Finding the strain along [1-100] under uniaxial stress that gives AlBN2 (P3m1) a chosen volume per atom

This search uses PBE+D4 in CP2K to find the strain along [1-100] under uniaxial stress at which AlBN2 (P3m1) reaches a volume per atom of 8.203 Å³ within 0.006 Å³. The calculations can only be run at the following settings: -2.25, -1.5, -0.75 and 0 %.

To start, we try 0 %, which gives 8.238 Å³. The result so far is too high. Since stretching a crystal usually gives it more volume, the next setting should lie on the side that corrects this, so we ran -1.5 %, which gave 8.163 Å³. Assuming the result changes linearly through the last two runs, the target lies at about -0.70 %. Using the nearest possible setting, -0.75 %, we obtain 8.201 Å³. The value is within the tolerance, which completes the search after three runs.